### Searching crystals of two elements for a wanted minimum direct gap

The task is to find, among 10 crystals of two elements, a crystal with a minimum direct gap of 1.20 eV within 0.20 eV. We calculate one candidate after another with PBEsol, using Quantum ESPRESSO. For the geometry, we rely on a prior relaxation with r2SCAN. The following table gives the mean atomic mass for each candidate, which is known before the search.

| candidate | mean atomic mass (u) |
|---|---|
| InBr (Cmcm) | 97.4 |
| La2O3 (Pbcn) | 65.2 |
| SiO2 (P6_222) | 20.0 |
| InI (Cmcm) | 120.9 |
| Y2Se3 (R-3c) | 82.9 |
| HfO2 (C2/m) | 70.2 |
| BeS (zinc blende) | 20.5 |
| HfC (P6_3mc) | 95.3 |
| V2O5 (Cm) | 26.0 |
| B6Sb (R-3m) | 26.7 |

For crystals of two elements, earlier results link a higher mean atomic mass to a smaller minimum direct gap in most cases, and this guides the choice. The search opens with HfO2, which gives 5.30 eV. With the result above the target, we turn to a higher mean atomic mass. The candidate InBr has a mean atomic mass of 97.4 u and gives 1.25 eV. This matches 1.20 eV within the tolerance, so the search ends here after two runs.